Which of 11 crystals of three elements has an elastic constant C11 of 281.09 GPa, within 9.00 GPa? I calculate the elastic constant C11 one candidate at a time with MACE-MPA-0 in MACE 0.3.16.

Known mean nearest-neighbour distances from earlier calculations, one per candidate:

| candidate | structure | mean nearest-neighbour distance (Å) |
|---|---|---|
| TiSiO4 | R-3m | 1.698 |
| FeMo4Se8 | F-43m | 2.449 |
| SrPI | I4mm | 2.727 |
| CoCu2Pt | P4mm | 2.565 |
| InNi2Ag | F-43m | 2.694 |
| Ge7Se5S2 | R-3m | 2.788 |
| Zr2Ta3C5 | R-3m | 2.263 |
| FeMoP2 | P-3m1 | 2.296 |
| Cu3Au3Sn2 | P-6m2 | 2.778 |
| Ti4NiIr5 | P4/mmm | 2.631 |
| Sc4BN5 | R-3m | 2.169 |

Guide for the choice: in earlier results for crystals of three elements, crystals with a larger mean nearest-neighbour distance have mostly had a lower elastic constant C11.

The first candidate is SrPI, and its elastic constant C11 comes out as 68.33 GPa.

Below the target, so the next candidate should have a smaller mean nearest-neighbour distance. Zr2Ta3C5, at 2.263 Å, gives 591.79 GPa.

Fitting a straight line to the last two results gives a mean nearest-neighbour distance of about 2.538 Å. The nearest candidate left is CoCu2Pt, at 2.565 Å, which gives 282.34 GPa.

It matches the target of 281.09 GPa, and I stop after three runs.